This record follows a search for the pressure that brings the density of TiH2 (fluorite) to 3.99 g/cm³, within 0.01 g/cm³. All runs used PBEsol in VASP 6.6.1. Calculations are available only at the following settings: 0, 1.5, 3, 4.5 and 6 GPa.

Starting at 0 GPa, we obtain 3.95 g/cm³.
The value so far is too low. Since pressure raises the density, the next run moves to 1.5 GPa, which gives 3.99 g/cm³.
With this result the target of 3.99 g/cm³ is met, and the search ends.